## Picking one of the crystals of three elements by its effective hole mass

Among 10 crystals of three elements, one with an effective hole mass of 0.38 mₑ is wanted. Results within 0.07 mₑ count as a match. The effective hole mass comes from PBEsol calculations in VASP, done for one candidate after another. The next table shows one value per candidate. It is the band gap, taken from earlier calculations.

```
candidate  structure  band gap (eV)
MgAl2Se4      spinel          1.692
Mg6Se5S        P-62m          2.491
ZrTiS4           I-4          1.506
ZnPbS2          Pmmn          0.306
HfGeO4        P2_1/c          2.609
Li2CrO4         Cmcm          2.411
GaAlSb2       Pmn2_1          0.661
YScN2          P-4m2          1.726
Al4GaAs5         R3m          1.219
AlGa2P3           Cc          1.477
```

Among crystals of three elements, a larger band gap mostly goes with a larger effective hole mass. This is known from earlier results. It helps us choose the next candidate. I started with Li2CrO4. The calculation gives 1.89 mₑ. This is too high. The next choice is GaAlSb2, which has a smaller band gap of 0.661 eV. Its result is 0.10 mₑ. Since the value is too low, the search moves to a larger band gap. The next candidate is Al4GaAs5, with 1.219 eV. It gives 0.19 mₑ. This is too low. The next choice is AlGa2P3, which has a larger band gap of 1.477 eV. Its result is 0.32 mₑ. This crystal meets the target. No further candidates need to be checked.